## A target elastic constant C13 among crystals of space group R-3m

We're looking through 10 crystals of space group R-3m for an elastic constant C13 of 207 GPa, with a tolerance of 6 GPa. The elastic constant C13 of each candidate is calculated with PET-OMat-S in UPET 0.3.1 as we go. We can write down the volume per atom for each candidate, since earlier calculations already give it:

| candidate | volume per atom (Å³) |
|---|---|
| Sn5Bi | 31.7 |
| ZnCN2 | 11.0 |
| Cu3Pt2 | 13.6 |
| CaPbTe2 | 34.4 |
| RbNbN2 | 15.0 |
| Tl4C3 | 19.9 |
| Ta4VC5 | 10.8 |
| CuSbS2 | 19.0 |
| Zr6TiN7 | 11.8 |
| Fe5Co3Pt2 | 12.7 |

Earlier results for crystals of space group R-3m show that those with a larger volume per atom mostly have a lower elastic constant C13, so we use that to choose.

1. First up is RbNbN2, at 30 GPa.
2. This undershoots. The search turns to Ta4VC5, whose volume per atom is smaller at 10.8 Å³. The result is 205 GPa.

This is the crystal that meets 207 GPa, and we stop.